## Matching a wanted ionisation energy within a set of films with (010) faces that contain arsenic

Which of 10 films with (010) faces that contain arsenic has an ionisation energy of 4.790 eV, within 0.030 eV? The ionisation energy is calculated for one candidate at a time with PBEsol in GPAW 26.7.0. All calculations start from geometries previously relaxed with PBE.

For each candidate, the band gap has already been calculated. These values are as follows.

```
candidate        crystal structure    film  band gap (eV)
AlGaInAs3(010)                Imm2   4.2 Å          1.325
AlGa2As2P(010)                Imm2   8.0 Å          1.063
AlGa3AsP3(010)                  Cm   3.9 Å          1.938
Ga2InAs3(010)                 Imm2  18.7 Å          0.455
Al2GaAsP2(010)                Imm2  17.8 Å          0.927
Al2AsP(010)                     Cm  17.9 Å          0.980
GaIn2Sb2As(010)                 Cm   6.7 Å          0.370
GaIn2SbAs2(010)               Imm2  19.6 Å          0.201
Al2Ga2AsN3(010)                 Cm   8.4 Å          0.892
AlIn2As3(010)                   Cc  19.2 Å          0.665
```

Among films with (010) faces that contain arsenic, a larger band gap has in earlier results mostly gone together with a higher ionisation energy. The search makes use of this tendency.

1. The first candidate is Al2GaAsP2(010), with an ionisation energy of 5.321 eV.
2. The value lies above the target. Moving to a smaller band gap, the next choice is GaIn2SbAs2(010) (band gap: 0.201 eV), with the result 4.596 eV.
3. A straight line through the last two results puts the target at a band gap of about 0.395 eV. Of the remaining candidates, GaIn2Sb2As(010) comes closest (0.370 eV), and it gives 4.699 eV.
4. Drawing a straight line through the last two points gives a band gap of approximately 0.519 eV. Among the candidates not yet calculated, Ga2InAs3(010) (0.455 eV) is nearest, and it gives 4.799 eV.

With this result inside the tolerance, the crystal is identified and the search stops.